# Progress report: strain along [0001] under uniaxial stress and the minimum direct gap of Li2HfWO6 (R3)

I am looking for the strain along [0001] under uniaxial stress at which the minimum direct gap of Li2HfWO6 (R3) comes to 3.236 eV (within 0.005 eV), using PBE in VASP 6.6.1. I have set up calculations at -4.5, -3, -1.5 and 0 % only. Settings between these values are not possible.

At 0 % I get 3.152 eV.

First run: extreme setting, value too low. Remaining settings lie on one side. Run at -3 % gives 3.235 eV.

With that, the target of 3.236 eV is met within the tolerance, after two runs in total.